Among 12 crystals of two elements, one with a density of 16.16 g/cm³, within 0.40 g/cm³, is wanted. The calculations are done with SevenNet-l3i5 in SevenNet, candidate by candidate.

Here are the candidates with their mean atomic mass, which is known in advance.

```
candidate	structure	mean atomic mass (u)
CoAg	WC type	83.4
PtRu2	Immm	132.4
RuRe	R-3m	143.6
W3Mo2	Fmmm	148.7
V3Si	Pm-3n	45.2
Sn9C	I-4	108.0
Ag3W4	Fmm2	151.3
Fe5Mo3	Im-3m	70.9
MnFe2	CdI2 type	55.5
YCu	CsCl type	76.2
CdS	P6_3mc	72.2
VAu4	I4/m	167.8
```

In earlier results for crystals of two elements, the mean atomic mass and the density mostly rise together, so a higher mean atomic mass points to a higher density. This guides the choice.

We begin with Fe5Mo3. Its density comes out as 9.36 g/cm³.

That is too low. Moving to a higher mean atomic mass, we take PtRu2, whose mean atomic mass is 132.4 u. Its result is 15.12 g/cm³.

The linear estimate from the last two results is a mean atomic mass of about 143.5 u. The closest remaining candidate is RuRe, with 143.6 u, and it yields 16.44 g/cm³.

Since this is close enough to 16.16 g/cm³, we have found the crystal and stop here after three runs.